I looked for the pressure at which Al5GaAs3P3 (P3m1) has a band gap of 1.15 eV, allowing 0.01 eV either way, using WC in ABINIT 10.8.3. Before these calculations, the structures were relaxed with r2SCAN. Runs are possible only at the following settings: 0, 1, 2 and 4 GPa.

At 0 GPa, the first calculation gave 1.24 eV.

With the extreme setting of the first run giving too high a result, every remaining candidate lay on a single side of it. Of these, 1 GPa was tried next, and the calculation returned 1.21 eV.

The direction was right, though the step was too small. A run further on, at 2 GPa, gave 1.19 eV.

Drawing a straight line through the last two results, one arrives at about 4.0 GPa. The closest setting available is 4 GPa, and it gave 1.15 eV.

As this is within the tolerance, no further runs were needed. The search took four runs in total.